# Finding the strain along [100] under uniaxial stress at which TiAl (P4/mmm) reaches a target volume per atom

At what strain along [100] under uniaxial stress is the volume per atom of TiAl (P4/mmm) 15.697 Å³, to within 0.010 Å³? We find out with PBEsol calculations in VASP 6.6.1. Runs are possible only at -2, -1, 0, +1 and +2 %.

The first run, at 0 %, gives 15.765 Å³. With the value too high, the search turns to -2 %, because stretching a crystal usually gives it more volume. The run gives 15.617 Å³. The last two runs, joined by a straight line, point to about -0.9 %. The next run, at -1 %, the nearest available setting, gives 15.691 Å³. That is within the tolerance. The search ends after three runs.